At which pressure does the minimum direct gap of CdS (wurtzite) come to 1.67 eV, within a tolerance of 0.01 eV? This is established through calculations with SCAN using GPAW 26.7.0. The calculations rest on crystal structures obtained beforehand by relaxation with PBEsol. For this purpose, computations are limited to the values 0, 1, 2 and 4 GPa.

The starting point is 0 GPa, which gives 1.57 eV. At the limit of the range the value obtained was lower than required. The search therefore moves inward to 1 GPa, for which the calculation gives 1.61 eV. The last two runs, joined by a straight line, indicate the target at roughly 2.5 GPa. The closest setting that can be used is 2 GPa, where the result is 1.65 eV. The last run approached the target but did not reach it. Continuing in the same direction, a calculation at 4 GPa returns 1.71 eV. The settings 2 GPa and 4 GPa are adjacent among those available, and the target of 1.67 eV lies between their results, yet neither result falls within the tolerance. The closer of the two is 2 GPa, with 1.65 eV. Linear interpolation between the two results places the target at about 2.7 GPa.